Using Tersoff in LAMMPS, we search for the biaxial strain in the (0001) plane that brings the mean nearest-neighbour distance of SiO2 (P6_222) to 1.6406 Å, accepting any result within 0.0004 Å. The calculations can be done at 0, +1, +2 and +3 % and at no other settings.

At 0 %, the starting point, the result is 1.6379 Å.

Our current value was too low. Physics helps here: stretching a crystal usually moves its atoms apart. That fixes the side of the next setting, +1 %, and the run there gave 1.6405 Å. The value is within the tolerance, and we stopped the search at this point, after two runs in total.